# Tuning the lattice parameter a of Pd (fcc) by share of Pd replaced by Cu

Task: find the share of Pd replaced by Cu at which the lattice parameter a of Pd (fcc) reaches 3.770 Å, within 0.030 Å. Calculations with PET-OMat-S in UPET answer this. Runs are possible only at 0, 25, 75 and 100 %.

The first run, at 75 %, gives 3.710 Å. The value falls short of the target. To find the direction, a second run is made at 100 %. Result: 3.612 Å. The result drifted from the target. Reversing to 0 % gives 3.943 Å. With the target bracketed by 0 % and 75 %, 25 % is tried next. Result: 3.871 Å. The search ends without a match. Between the neighbouring settings 25 % and 75 % the target of 3.770 Å is crossed, yet both results miss the tolerance. 75 % comes closest, at 3.710 Å. Linear interpolation puts the target near 56 %.